Adjusting share of In replaced by Al to reach a target shear modulus in InN (zinc blende)

The aim is to find the share of In replaced by Al that brings the shear modulus of InN (zinc blende) to 66.10 GPa, within a tolerance of 3.00 GPa. The calculations are carried out with PBEsol in the unnamed plane-wave code. Only the settings 25, 50, 75 and 100 % were available for the calculations.

Starting at 100 %, the calculation yielded 118.72 GPa. Because the first run was made at the extreme setting and its result was too high, the search can proceed in one direction only. The run at 50 % followed and gave 78.37 GPa.

The last two results, joined by a straight line, indicate roughly 35 %. At 25 %, the closest setting, the result was 64.61 GPa. The result agrees with the target of 66.10 GPa within the tolerance, so no further runs are needed. The search took three runs.